The aim here is to find which of 11 crystals that contain aluminium has a band gap of 2.35 eV within 0.10 eV, calculating the band gap with LDA in CP2K 2026.2 for one candidate at a time. Previous calculations supply the mean nearest-neighbour distance for all candidates, listed in the table that follows.

\begin{tabular}{lrr}
\hline
candidate & structure & mean nearest-neighbour distance (Å) \\
\hline
LaAlO3 & R-3c & 2.0048 \\
Al2GaN3 & P3m1 & 1.8829 \\
Ga3AlN4 & P3m1 & 1.9126 \\
ZnAlGaSe4 & I-4 & 2.3983 \\
Al4SbAs3 & Pm-3m & 2.6706 \\
AlGa3Bi3As & Pmm2 & 2.6200 \\
AlGa3P4 & R3m & 2.3405 \\
AlGa3P4 & Amm2 & 2.3420 \\
Al2In & CdI2 type & 2.8712 \\
AlSbTeSe2 & R3m & 2.7182 \\
AlIn3N4 & P-43m & 1.9936 \\
\hline
\end{tabular}

Earlier results for crystals that contain aluminium show that those with a larger mean nearest-neighbour distance mostly have a smaller band gap, and this guided the choice of candidates.

The search begins with AlIn3N4, which gives a band gap of 0.62 eV. The value is too low, which points to a crystal with a smaller mean nearest-neighbour distance, and Al2GaN3, whose mean nearest-neighbour distance is 1.8829 Å, yields 3.01 eV. A linear estimate from the two latest results places the target near a mean nearest-neighbour distance of 1.9135 Å, so Ga3AlN4, whose mean nearest-neighbour distance of 1.9126 Å is the closest among those remaining, is next. It gives 2.42 eV. This crystal meets the target within the tolerance and ends the search.